Among 9 crystals of three elements, one with an effective electron mass within 0.01 mₑ of 0.36 mₑ is sought. Calculations with PBEsol in VASP 6.6.1 are run for one candidate at a time. The table below lists the band gap of each candidate, taken from earlier calculations.

| candidate | band gap (eV) |
|---|---|
| LiAgH2 (R-3m) | 0.52 |
| La2AsN (P3m1) | 0.74 |
| Al7SbAs6 (I-4m2) | 1.02 |
| Li2AgCl3 (Immm) | 2.50 |
| K3SbCl6 (Fm-3m) | 3.26 |
| BPS4 (I-4) | 2.22 |
| LiGaS2 (P2_1) | 2.38 |
| NaTaN2 (R-3m) | 1.23 |
| K3ZnH5 (I4/mcm) | 3.51 |

The choice of candidates follows a pattern seen in earlier results for crystals of three elements: a larger band gap mostly comes with a larger effective electron mass.

Starting with Li2AgCl3, the calculation gives 0.42 mₑ.

Too high. The search turns to LiGaS2, whose band gap of 2.38 eV is smaller, and finds 0.36 mₑ.

That makes it the crystal sought, and the search stops after two runs.